The aim was a Fermi velocity of 7.800 ×10⁵ m/s for TiRu (CsCl type), within 0.020 ×10⁵ m/s, by adjusting the pressure. All runs were r2SCAN calculations in VASP. We can run at 0, 2.5, 5, 7.5 and 10 GPa, but not at anything in between or beyond those.

I started at 0 GPa, which gave 7.471 ×10⁵ m/s. The first run used a setting at one end of the range, and its result was too low. That leaves only the settings on one side, so I tried 5 GPa next, which gave 7.649 ×10⁵ m/s.

A linear estimate from the last two points puts the target at roughly 9.2 GPa, so the next run was at 10 GPa, the closest available setting, giving 7.810 ×10⁵ m/s. That falls within the tolerance, so no further runs were needed.